### Finding the biaxial strain in the (0001) plane that gives SrSb2O6 (P-31m) the wanted mean nearest-neighbour distance

For SrSb2O6 (P-31m), the mean nearest-neighbour distance is to be brought to 2.0571 Å, within 0.0010 Å, by varying the biaxial strain in the (0001) plane. Calculations with PBE in VASP 6.6.1 supply the values. The accessible settings are limited to -3.6, -2.4, -1.2 and 0 %.

At 0 %, the starting point, the result is 2.0842 Å. So far the result is too high. It is known that stretching a crystal usually moves its atoms apart. The search therefore moves to −1.2 %, which gives 2.0746 Å.

The last two runs, joined by a straight line, meet the target near −3.4 %. Of the available settings, −3.6 % is closest. It gives 2.0574 Å. This is within the tolerance, and the search ends.